The question here is what biaxial strain in the (010) plane brings the density of BN (Fmm2) to 2.339 g/cm³, within 0.009 g/cm³. Runs with rev-vdW-DF2 in Quantum ESPRESSO are used to find it. Within this data set, results can only be looked up at -3.6, -2.4, -1.2 and 0 %.

The first run, at 0 %, gives 2.286 g/cm³. The current value is too low, and stretching a crystal usually lowers its density. The search therefore moves to -2.4 %, which gives 2.405 g/cm³.

A linear estimate from the last two runs gives about -1.1 %. The next run is therefore at -1.2 %, the nearest available setting, and the result is 2.344 g/cm³. The result is within the tolerance, so the search stops here.